## Thickness of a film with (110) faces as a means to set the electron affinity of InAs (zinc blende)

At which thickness of a film with (110) faces does the electron affinity of InAs (zinc blende) reach 3.6 eV, within 0.1 eV? We answer this with PBEsol calculations in VASP. Before these calculations, each structure was relaxed with PBE. The accessible settings are restricted to 4.4, 8.8, 13.1 and 17.5 Å.

A first calculation at 17.5 Å yields 4.6 eV. An end setting was tried first, and its result exceeded the target. Settings on one side are left, so 8.8 Å is run next, yielding 4.2 eV. The last step did not go far enough. The next run, at 4.4 Å, gives 3.7 eV. This satisfies the tolerance, and the search is complete after three runs.